### A crystal with a target volume per atom from a set of crystals that contain iridium

The aim is to find which of 11 crystals that contain iridium has a volume per atom of 15.4 Å³, within 0.2 Å³. The volume per atom is calculated with PET-OMat-S in UPET 0.3.1, one candidate at a time.

The mean atomic mass of each candidate is already known:

```
candidate,structure,mean atomic mass (u)
AgIrW2,Pmm2,166.9
Li2IrMoO6,R-3,39.8
Ni2IrMoSi4,Pm,64.7
Mn2PdIr,P4/mmm,102.1
Pd2Ir2SiGe,P3m1,116.3
NiIrRuSi6,Imm2,57.8
TiIrO4,P2_1/c,50.7
CoAgIr,Imm2,119.7
GaIr2Ge,P2_1/c,131.7
Ag2Ir3Ru5,Cmmm,129.8
Li2IrWO6,R-3,48.6
```

In crystals that contain iridium, earlier results link a higher mean atomic mass mostly to a larger volume per atom. This trend guides which candidate comes next. The volume per atom of Ni2IrMoSi4, the first candidate, comes out as 13.4 Å³. The result is too low. Next is Mn2PdIr, whose mean atomic mass is higher (102.1 u), giving 14.7 Å³. A straight line through the last two points meets the target at a mean atomic mass of about 122.2 u, so CoAgIr (119.7 u) is next. It gives 14.8 Å³. Since the value falls short of the target, GaIr2Ge follows, with a higher mean atomic mass (131.7 u) and a result of 15.5 Å³. This crystal satisfies the target within tolerance and is the one sought.